Goal: a band gap of 0.815 eV, with a tolerance of 0.060 eV. Candidates: 12 crystals of space group P3m1. Method: G0W0@LDA in ABINIT 10.8.3, one crystal per run. Structures come from an earlier relaxation with PBE. The mean atomic mass is already known for every candidate:

\begin{tabular}{lr}
\hline
candidate & mean atomic mass (u) \\
\hline
InAlN2 & 42.45 \\
Cd2SeS & 83.96 \\
AlB2SbP2 & 38.72 \\
MgZrSeC & 51.63 \\
Al2InSb3 & 89.01 \\
Ga3As2P & 65.00 \\
Al2InP3 & 43.62 \\
SiC2 & 17.37 \\
GaInN2 & 53.14 \\
Al2InAs3 & 65.59 \\
YScInN3 & 48.45 \\
NaBiTe2 & 121.79 \\
\hline
\end{tabular}

Earlier results for crystals of space group P3m1 show that a higher mean atomic mass mostly goes with a smaller band gap. This guides the choice. First up: Cd2SeS. Result: 1.194 eV. To bring the value down, the next candidate has a higher mean atomic mass: Al2InSb3 (89.01 u). It returns 0.787 eV. Done in two runs: this crystal is the one that was looked for.